**Search over strain along [1-100] under uniaxial stress for a target volume per atom in V2InC (P6_3/mmc)**

At which strain along [1-100] under uniaxial stress does the volume per atom of V2InC (P6_3/mmc) come to 13.603 Å³, within 0.020 Å³? We answer this with calculations using MACE-MPA-0 in MACE. We restrict the calculations to the settings -1.5, 0, +1.5 and +3 %, since the setup admits no others.

The first run, at 0 %, gives 13.468 Å³.
The current value is too low. Since stretching a crystal usually gives it more volume, the search moves to +3 %, which gives 13.663 Å³.
A linear estimate from the last two runs places the target near +2.1 %. We run at +1.5 %, the closest setting available, and obtain 13.565 Å³.
Between the adjacent settings +1.5 % and +3 % the result passes the target of 13.603 Å³, but neither value is close enough. The best available is +1.5 %, which gives 13.565 Å³. A linear estimate puts the target at about +2.1 %.